**A search through crystals of space group P3m1 for a specific density of states near the Fermi level**

To find which of 10 crystals of space group P3m1 has a density of states near the Fermi level of 0.503 states/eV per atom within 0.010 states/eV per atom, I calculated the density of states near the Fermi level for one candidate at a time with SCAN in GPAW 26.7.0. The crystal structures were relaxed beforehand with rev-vdW-DF2, not with the method used for these values. Here are the candidates with their mean atomic mass, which is known beforehand.

| candidate | mean atomic mass (u) |
|---|---|
| AuSn2SbTe5 | 132.68 |
| SnTeSe | 108.43 |
| ReWTeS3 | 98.97 |
| TaMoTe2S2 | 99.37 |
| TaMoTeSe3 | 106.90 |
| ReWTe2Se2 | 130.53 |
| SiPb3C2 | 112.28 |
| AuPb2SbTe5 | 152.35 |
| Ge2Sn2Pb3C3 | 104.03 |
| Mo3Ge2Sn2C3 | 70.66 |

Among crystals of space group P3m1, a higher mean atomic mass has mostly gone together with a higher density of states near the Fermi level in earlier results, and we can use that to pick candidates.

1. The first candidate is AuPb2SbTe5, and its density of states near the Fermi level comes out at 0.645 states/eV per atom.
2. Too high. A lower mean atomic mass should help, so ReWTe2Se2 is next, with a mean atomic mass of 130.53 u, and it gives 0.536 states/eV per atom.
3. The result is above the target, so I moved to a crystal with a lower mean atomic mass, namely SnTeSe (108.43 u). That gives 0.504 states/eV per atom.

So this crystal is the one, found after three runs.